Selecting a crystal with a set elastic constant C44 from crystals with the rock-salt structure

Which of 11 crystals with the rock-salt structure has an elastic constant C44 of 113.52 GPa, within 4.00 GPa? Candidates are calculated one at a time with PBE in CP2K.

From earlier calculations, the candidates have the following values of mean nearest-neighbour distance:

| candidate | mean nearest-neighbour distance (Å) |
|---|---|
| CaS | 2.866 |
| ZnSe | 2.692 |
| LaP | 3.032 |
| ZnS | 2.558 |
| InN | 2.367 |
| TiSi | 2.544 |
| InC | 2.425 |
| NiS | 2.368 |
| SiC | 2.026 |
| TlBr | 3.396 |
| YTe | 3.087 |

Earlier results for crystals with the rock-salt structure indicate that those with a larger mean nearest-neighbour distance mostly have a lower elastic constant C44, and the search uses this. Starting with NiS, the result is 33.58 GPa. This is too low, so the next candidate has a smaller mean nearest-neighbour distance: SiC, with 2.026 Å. It gives 314.52 GPa. The last two results give a linear estimate of about 2.271 Å for the mean nearest-neighbour distance, so InN, at 2.367 Å, is next. It gives 114.41 GPa. This crystal is the one sought, and the search ends.